We look for a crystal with a mean nearest-neighbour distance of 2.0155 Å, within 0.0300 Å, among 15 crystals of three elements, calculating one candidate after another with LDA in CP2K 2026.2.

What we do know beforehand is the mean atomic mass of every candidate, as follows.

```
candidate           mean atomic mass (u)
GaIn2P3 (Imm2)                     65.38
CdCoB2 (Amm2)                      48.24
SiC3O8 (C2)                        16.01
AlInO3 (I4/mcm)                    37.96
In8Se7S (Pm)                       93.96
Zr2Pb3Te7 (I4/mmm)                141.44
Al4As3P (Pmm2)                     45.46
AlInO3 (R3c)                       37.96
Ni2NCl (P-4m2)                     41.71
CdSiAs2 (I-42d)                    72.58
Mg3Te2Se (Imm2)                    67.85
Al4As3P (P-43m)                    45.46
Ga3BP4 (R3m)                       42.98
MgGeS3 (R-3)                       38.62
Al2BiP (R3m)                       73.48
```

The choice is guided by what earlier results show for crystals of three elements: those with a higher mean atomic mass mostly also have a larger mean nearest-neighbour distance. The first candidate is Ni2NCl, with a mean nearest-neighbour distance of 1.9343 Å. That is too low, so the next candidate should have a higher mean atomic mass: CdCoB2, with 48.24 u. It gives 1.9959 Å. This is the crystal being sought, so the search ends here.